Y (hcp): finding the biaxial strain in the (11-20) plane for a given mean nearest-neighbour distance

Target: a mean nearest-neighbour distance of 3.445 Å for Y (hcp), within 0.004 Å. Variable: biaxial strain in the (11-20) plane. Method: PBEsol in the unnamed code. The calculations can be done at -1.5, -0.75, 0, +0.75 and +1.5 % and at no other setting.

A first calculation at 0 % yields 3.485 Å. Because stretching a crystal usually moves its atoms apart and the current value is too high, the next setting to try is −1.5 %. This yields 3.447 Å. The result is close enough to the target 3.445 Å. No further run is needed.